# Searching among crystals of four elements for a crystal with a target shear modulus

Target: a shear modulus of 18 GPa, within 3 GPa, among 13 crystals of four elements. Method: PET-OMat-S in UPET, one candidate per run. The following values of mean nearest-neighbour distance come from earlier calculations on the candidates.

| candidate | mean nearest-neighbour distance (Å) |
|---|---|
| BaFe2PbO6 (P4/mmm) | 2.141 |
| HfCoNiSi2 (Cmme) | 2.366 |
| Ti3Co2NiSi3 (Amm2) | 2.415 |
| Zn2SnTe2Se (P-3m1) | 2.876 |
| Pd4PtRuBi6 (R-3) | 2.809 |
| Mn3CoNiPd (P4mm) | 2.540 |
| Zr2TiMoN4 (P3m1) | 2.234 |
| Li2La2GaIn11 (Fmm2) | 3.188 |
| K2FeAgH6 (P4/mmm) | 1.934 |
| Al4Co2AgRu (I4/mmm) | 2.500 |
| TaNb3Sb2As2 (Pmm2) | 2.697 |
| Pd4Ge2SnPb (Pm) | 2.619 |
| Zr2HfWSi4 (Pm) | 2.569 |

Among crystals of four elements, a larger mean nearest-neighbour distance has mostly gone together with a lower shear modulus in earlier results. The search uses this as a guide.

1. Candidate 1 is Pd4PtRuBi6, giving 24 GPa.
2. Since the value is too high, the next crystal should have a larger mean nearest-neighbour distance. The choice is Zn2SnTe2Se, at 2.876 Å, and it yields 20 GPa.

This crystal is the one that was looked for, so the search ends here.